The target is a Debye temperature of 1047 K for AlH3 (R-3c), with a tolerance of 10 K. The setting varied is pressure. Each run is a PBEsol calculation in Quantum ESPRESSO 7.5. The choice of setting is limited to 0, 5, 10, 15 and 20 GPa.

First run: 894 K at 0 GPa.

The search began at the end of the range. That first value was too low. So the remaining settings all lie on one side. Next comes 10 GPa, which gives 1040 K. This is within the tolerance of the target. The search ends.